### A search of crystals that contain iron for a target volume per atom

Our question is which of 9 crystals that contain iron has a volume per atom equal to 10.6 Å³, within a tolerance of 0.1 Å³. We answer it by calculating one candidate at a time, with PBEsol in the unnamed plane-wave code. The following table lists the known mean atomic mass of each crystal.

```
candidate           mean atomic mass (u)
Ta5NbFe7 (R3m)                       107
Fe3Pt (Cu3Au type)                    91
MnFe6Co (Amm2)                        56
Fe3CoNi8 (Pmmm)                       58
MnFe2Ni5Pd4 (Pmm2)                    74
FeCo2Ni (P3m1)                        58
Fe5Ni4Pt (P4/mmm)                     71
Fe3CoPd3 (I4mm)                       78
Fe5B2 (C2/c)                          43
```

Within crystals that contain iron, earlier results show that the volume per atom is mostly larger when the mean atomic mass is higher. This observation guides the choice that follows.

The first candidate is Fe5Ni4Pt, with a calculated volume per atom of 11.4 Å³. Because this is too high, the next run is for FeCo2Ni, a crystal with a lower mean atomic mass (58 u). It yields 10.6 Å³. With this result we have found the crystal we were looking for, and no further candidates need to be examined.